# Searching films with (010) faces for a chosen electron affinity

Using HSE06@PBE in GPAW, we search 10 films with (010) faces for one with an electron affinity of 4.7 eV, allowing a deviation of 0.1 eV. Candidates are calculated one at a time. For the structure relaxation, PBEsol was used, which is not the method behind the values shown here. The band gap of each candidate is known from earlier calculations and is listed below.

| candidate | crystal structure | film | band gap (eV) |
|---|---|---|---|
| Al2B3P5(010) | Cm | 5.1 Å | 0.7 |
| AgPS3(010) | C2/m | 13.5 Å | 2.6 |
| AlH3(010) | Pnnm | 11.0 Å | 4.0 |
| Mg2SnO4(010) | Pbam | 14.7 Å | 4.7 |
| AlGa2As2P(010) | Imm2 | 11.9 Å | 1.6 |
| AlIn2N3(010) | Imm2 | 5.1 Å | 1.2 |
| SiGe5(010) | Imm2 | 18.0 Å, H-capped | 1.2 |
| Al6SbAs3P2(010) | Cm | 18.1 Å | 1.3 |
| AlGaInN3(010) | Cm | 6.5 Å | 2.3 |
| CsInTe3(010) | P2_1/c | 13.3 Å | 1.8 |

The choice of candidate is guided by earlier results for films with (010) faces, in which a larger band gap mostly came with a smaller electron affinity.

The search starts with AlIn2N3(010), which gives 4.2 eV.

Too low. The next choice is Al2B3P5(010), with a smaller band gap of 0.7 eV, and it yields 4.7 eV.

This result meets the tolerance, so this crystal is the one we wanted.